## Search over strain along [0001] under uniaxial stress for a wanted transverse strain of WSiGe (P3_212)

At which strain along [0001] under uniaxial stress does the transverse strain of WSiGe (P3_212) reach 0.325 % within 0.050 %? Determined by calculations with r2SCAN+D3(BJ)-ATM in the unnamed plane-wave code. Runs are possible only at -1.5, -0.75, +0.75 and +1.5 %.

The first run, at -1.5 %, gives 0.476 %. +0.75 % comes next, because the value is too high and a crystal that is stretched in one direction usually shrinks across it. It yields -0.225 %. A straight line through the last two results points to about -1.02 %. The nearest setting, -0.75 %, gives 0.235 %. The available settings cannot reach 0.325 % within tolerance. It falls between the results for the neighbours -1.5 % and -0.75 %, of which -0.75 % is nearer at 0.235 %. Linear interpolation suggests a setting of about -1.03 %.

All runs, in the order made:

| strain (%) | transverse strain (%) |
|---|---|
| -1.5 | 0.476 |
| 0.75 | -0.225 |
| -0.75 | 0.235 |